Calculations with PBEsol in VASP were used to find at which biaxial strain in the (001) plane the band gap of Ge2N2O (Cmc2_1) came to 2.632 eV, within 0.010 eV. Only -1.6, -0.8, 0, +0.8 and +1.6 % were available as settings for the runs.

The starting point was 0 %, where the value came out as 2.796 eV.
The result lay above the target, and a second point was needed to find the direction. At +0.8 % the value was 2.724 eV.
The straight line through the two latest points met the target at about +1.82 %. At +1.6 %, the nearest available setting, the result was 2.631 eV.
That value was close enough to 2.632 eV, and the search stopped there, having taken three runs.

The following table records every run described above, in order of execution.

```
strain (%)  band gap (eV)
0                   2.796
0.8                 2.724
1.6                 2.631
```